The question here is which biaxial strain in the (001) plane gives YAl2 (cubic Laves) a strain normal to the plane of -0.201 %, within 0.040 %. We calculate the strain normal to the plane with PW91, using GPAW. Only the settings -1, -0.5, +0.5 and +1 % are open to us for calculations.

We start at -0.5 % and obtain 0.200 %. So far the result is too high. We know that a crystal that is stretched in a plane usually gets thinner across it. This points to +0.5 %, which yields -0.195 %. This lies within the tolerance of the target, so the search ends after two runs.